Among 11 crystals of space group I4/mmm that contain silicon, one with an elastic constant C12 of 166 GPa is sought. The tolerance is 3 GPa. Candidates are calculated one after another with PBEsol in the unnamed code. The table shows the formation energy for each candidate. These values were obtained in earlier calculations.

```
candidate,formation energy (eV/atom)
YNi2Si2,-0.9260
K2La2Si3O10,-2.8007
W3Si4,-0.3941
HfRu2Si2,-0.7597
TiCo2Si2,-0.6940
Sr2SiO4,-2.9429
ThNi2Si2,-0.9099
VCo2Si2,-0.3990
Na2La2Si3O10,-2.8158
ZrCu2Si2,-0.5458
WSi2,-0.4495
```

For crystals of space group I4/mmm that contain silicon, earlier results link formation energy and elastic constant C12. A higher value of one mostly comes with a higher value of the other. The choice of candidates follows this. A first calculation for YNi2Si2 yields an elastic constant C12 of 71 GPa. This is below the target. The next crystal is W3Si4, whose formation energy of -0.3941 eV/atom is higher. It gives 164 GPa. The result matches the target of 166 GPa within the tolerance. The search ends with this crystal.